YNiBi (half-Heusler): control of the in-plane stress by variation of the biaxial strain in the (001) plane

The question addressed here is which biaxial strain in the (001) plane yields an in-plane stress of -4.8 GPa for YNiBi (half-Heusler), within 0.4 GPa. It is answered by PBEsol calculations in VASP. The set of settings for which runs are possible is limited to -2, -1, +1 and +2 %.

At +1 %, a value of 2.0 GPa is obtained. Because more stretching needs more tensile stress, and the current value is too high, the search was moved to -2 %. There, -4.6 GPa was obtained. Since the deviation from -4.8 GPa is within the tolerance, this setting was accepted and the search was terminated after two runs.